We search 9 crystals that contain tantalum for a Debye temperature of 434.7 K, within 10.0 K, calculating one candidate after another with r2SCAN+rVV10 as implemented in VASP.

For reference, the following table lists the mean nearest-neighbour distance of each candidate, taken from earlier calculations.

```
candidate	mean nearest-neighbour distance (Å)
TaB2 (P6/mmm)	2.00
TaSi2 (I4/mmm)	2.67
TaFeSb (half-Heusler)	2.56
TaRu3 (Cu3Au type)	2.74
TaAlRu2 (Heusler)	2.66
KTaS3 (cubic perovskite)	2.61
KTaSe3 (cubic perovskite)	2.74
KTaO3 (cubic perovskite)	2.16
TaSi2 (P6_222)	2.56
```

Among crystals that contain tantalum, earlier results indicate that the mean nearest-neighbour distance and the Debye temperature tend to move in opposite directions. This is used to guide the choice. First up is TaAlRu2, which gives 488.2 K. That is too high, so we turn to a crystal with a larger mean nearest-neighbour distance: TaRu3, whose mean nearest-neighbour distance is 2.74 Å. It gives 433.9 K. So this crystal is the one sought, found in two runs.